### Screening crystals of space group C2/c for a chosen band gap

In this exercise, the band gap of 11 crystals of space group C2/c is calculated candidate by candidate with HSE06 in VASP 6.6.1, until one is found at 1.98 eV within 0.20 eV. It should be mentioned that the crystal structures had been relaxed with r2SCAN before these values were calculated. The mean atomic mass of each candidate is already known and is listed below.

```
candidate,mean atomic mass (u)
BaCaPdO3,55.30
SnO2,50.24
Li7VAs4,33.27
Nb2S5,49.44
Ta2S5,74.60
LuAlSi2O7,33.65
NbPO5,29.12
V2S5,37.45
MgTi2ZnO6,28.14
Li7NbAs4,36.76
Sc3GaN4,32.58
```

Among crystals of space group C2/c, a higher mean atomic mass has mostly gone together with a smaller band gap in earlier results. We use this tendency to choose among the candidates.

Starting with Ta2S5, we obtain 0.99 eV.

The result falls short of the target. We therefore turn to BaCaPdO3, whose mean atomic mass is lower at 55.30 u, and obtain 1.88 eV.

The result matches the target of 1.98 eV within the tolerance, so this is the crystal we were looking for.